For Ta3Ru5W2 (P2/m), the pressure is to be found at which the lattice parameter a equals 6.83 Å within 0.01 Å. To this end, a series of calculations is performed in UPET with PET-OMat-S. Runs were possible at 0, 4, 8, 12 and 16 GPa only, and the discussion below is confined to these settings.

At 0 GPa, the initial calculation yields a value of 6.96 Å. At 8 GPa, the calculation gives 6.89 Å. This setting was selected because the preceding value was too high and because pressure usually shortens the lattice parameters. The straight line defined by the last two results crosses the target at roughly 14.9 GPa. The run at 16 GPa, the nearest setting, gives 6.83 Å. The deviation from the target is within the tolerance. The search is accordingly complete after three runs.